Goal: find the pressure at which the band gap of W3MoS8 (P-6m2) reaches 0.560 eV, within 0.020 eV. We run PBEsol calculations in ABINIT. We take structures that were relaxed beforehand with PBE+D3(BJ), not with the method of these calculations. The setup allows runs at 0, 2, 4 and 8 GPa and at no other settings.

First run at 0 GPa: 0.780 eV.

The value from the first run, at an end of the range, is too high. The search therefore continues on the remaining side with 4 GPa, and the result is 0.550 eV.

The result falls within the tolerance, and the search ends.

For exactly 0.560 eV, interpolation between runs suggests about 3.83 GPa.